A target phonon-limited resistivity at 300 K among crystals of two elements

Among 10 crystals of two elements, we look for one with a phonon-limited resistivity at 300 K of 3.0 μΩ cm, to within 0.4 μΩ cm. Calculations use PBEsol in the unnamed code, one candidate per run. Earlier calculations give the following values of Fermi velocity for the candidates:

```
candidate	structure	mean Fermi velocity (×10⁵ m/s)
Ag3Pt	I4/mmm	8.96
IrRu2	CdI2 type	6.02
AgAu3	Pmm2	11.01
IrW	P4/mmm	7.99
TiNb2	CdI2 type	2.79
ScAu2	I4/mmm	5.75
CuPt	Pmmn	3.68
TiAl3	Cmmm	4.46
Cu3Pt	I4/mmm	7.19
Cu2Ru	Immm	3.65
```

Earlier results for crystals of two elements point to a trend. A higher Fermi velocity mostly comes with a lower phonon-limited resistivity at 300 K, so we pick candidates accordingly.

First up is IrRu2, which gives 8.0 μΩ cm.

That result is too high, so a crystal with a higher Fermi velocity comes next: Cu3Pt, whose Fermi velocity is 7.19 ×10⁵ m/s. It gives 2.8 μΩ cm.

The value is within the tolerance, so the search ends with this crystal after two runs.